Tuning the lattice parameter a of HfSiO4 (Cmmm) through the share of O replaced by P

Using UPET with PET-OMat-S, we search for the share of O replaced by P at which the lattice parameter a of HfSiO4 (Cmmm) comes to 6.52 Å within 0.07 Å. Runs can be carried out at 0, 6.25, 12.5 and 25 % but not in between or beyond these settings.

At 0 %, the starting point, the result is 6.36 Å.
With the first run already at an end of the range and its value too low, there was just one direction left to go. Moving that way to 6.25 % gave 6.56 Å.
That is within the tolerance, so the search stops here.